### Finding the biaxial strain in the (001) plane that gives Ca3Mn2O7 (Cmcm) a chosen mean nearest-neighbour distance

The biaxial strain in the (001) plane is adjusted until the mean nearest-neighbour distance of Ca3Mn2O7 (Cmcm) lies within 0.0020 Å of 1.9656 Å. Each run uses PBEsol as implemented in VASP 6.6.1. Runs could be carried out at -3.6, -2.4, -1.2 and 0 % and at no other setting.

The initial setting is 0 %. It gives 1.9813 Å. It is known that stretching a crystal usually moves its atoms apart. With the current value too high, this fixes the side on which the next setting lies. The run at -1.2 % gave 1.9653 Å.

The result meets the target of 1.9656 Å within the tolerance. No further run is needed, and the search ends after two runs. Interpolation between the calculated points gives about -1.18 % for exactly 1.9656 Å.